## Finding the share of Si replaced by Sn that gives Si3Ge3N8 (C2) the wanted lattice parameter b

For Si3Ge3N8 (C2), which share of Si replaced by Sn gives a lattice parameter b of 6.6989 Å within 0.0300 Å? Calculations with MACE-MPA-0 in MACE 0.3.16 answer this. Results can be obtained only for 0, 33.3, 66.7 and 100 %.

We begin at 100 % and get 7.2810 Å. The first run used a setting at the end of the range. Its result was too high. Only settings on one side remain. The next run uses 66.7 %. It gives 6.9920 Å. A straight line through the last two runs reaches the target at about 33 %. The nearest available setting is 33.3 %. It gives 6.9767 Å. Still short of the target. We continue in the same direction to 0 % and get 6.7095 Å. The target was 6.6989 Å. This result is within the tolerance, so the search stops.